For Ga2O3 (R-3c), the aim was to find the strain along [1-100] under uniaxial stress at which the density reaches 6.078 g/cm³, to within 0.008 g/cm³. The calculations were made with PET-OMat-S in UPET. As it stands, we can compute results at 0, +1.5, +3 and +4.5 % and at no other settings.

A first run at 0 % gave a value of 6.164 g/cm³. It is known that stretching a crystal usually lowers its density. As the value was too high, the next run used +3 %, and the result was 6.092 g/cm³.

The last step went the right way but not far enough, so I went further, to +4.5 %. It gave 6.054 g/cm³. The search ends without a suitable setting. Between the neighbouring settings +3 % and +4.5 %, the results enclose 6.078 g/cm³, yet both fall outside the tolerance. The nearest is +3 %, at 6.092 g/cm³, and linear interpolation places the target at roughly +3.6 %.